Our aim was to find a candidate among 10 crystals that contain zinc with a mean nearest-neighbour distance within 0.040 Å of 1.818 Å. The calculations were done one crystal at a time in UPET 0.3.1 with PET-MAD-S 1.6.

We already have the mean atomic mass for all candidates. It is given in the following table.

| candidate | structure | mean atomic mass (u) |
|---|---|---|
| MgZnO2 | R3m | 30.4 |
| Zn4TeS3 | Amm2 | 60.7 |
| Zr2Zn | I4/mmm | 82.6 |
| Zn2SiGeN4 | Pc | 35.9 |
| Zn6Bi3As | R-3m | 109.4 |
| Zn4Si3GeN8 | P1 | 33.2 |
| Zn2Sn2Te3Se | Cm | 103.7 |
| Zn6TeSe3S2 | P3m1 | 68.4 |
| MgZnSeS | P3m1 | 50.2 |
| LiZnPd2 | Heusler | 71.3 |

Earlier results for crystals that contain zinc show that those with a higher mean atomic mass mostly have a larger mean nearest-neighbour distance. We used this to guide which candidate to try.

First we calculated MgZnSeS: 2.434 Å. The value is above the target, so we picked Zn4Si3GeN8, which has a lower mean atomic mass (33.2 u). Its result is 1.821 Å. So this is the crystal we were looking for.